Using PET-OMAD-S in UPET 0.3.1, we calculate the mean nearest-neighbour distance of VW2Si6 (Immm) at several values of the pressure until it reaches 2.5076 Å, within 0.0030 Å. Calculations are available only at 0, 4, 8, 12 and 16 GPa, so the answer has to be chosen from among these settings.

Starting at 0 GPa, the result is 2.5597 Å. The result up to now is too high. It is known that pressure usually brings the atoms closer together, so the setting should be changed in that sense, and we therefore try 4 GPa, obtaining 2.5456 Å.

A straight line through the last two runs reaches the target at about 14.8 GPa. The nearest available setting is 16 GPa, which gives 2.5082 Å. This is within the tolerance, so the search ends here after three runs.

Each run mentioned above appears once in the table that follows, in the order it was done.

| pressure (GPa) | mean nearest-neighbour distance (Å) |
|---|---|
| 0 | 2.5597 |
| 4 | 2.5456 |
| 16 | 2.5082 |